Calculations with PBE in ABINIT 10.8.3 were used to find the pressure that brings the lattice parameter a of MgH2 (rutile) to 4.1159 Å within 0.0200 Å. The computed settings are restricted to 0, 4, 8 and 16 GPa.

At 0 GPa, the first calculation yields 4.5185 Å.
It is known that pressure usually shortens the lattice parameters. As the value so far is too high, the next run used 8 GPa and yielded 4.2880 Å.
A linear estimate based on the last two runs gives about 14.0 GPa. Of the available settings, 16 GPa is closest. It yields 4.1287 Å.
This is within the tolerance, and the search ends after three runs.